Calculations with PBEsol in Quantum ESPRESSO 7.5 were used to find at which biaxial strain in the (0001) plane the in-plane stress of SrGaSiH (P3m1) came to −3.6 GPa, within 0.3 GPa. Runs were possible only at -2, -1, +1 and +2 %.

At +1 %, the first result was 1.8 GPa.

At this point the result was too high. It is known that more stretching needs more tensile stress, so the search moved to −1 %. This gave −1.6 GPa.

A straight line through the last two runs reached the target at about −2.2 %. The nearest available setting was −2 %, which gave −3.6 GPa.

This met the target within the tolerance. In all, three runs were made.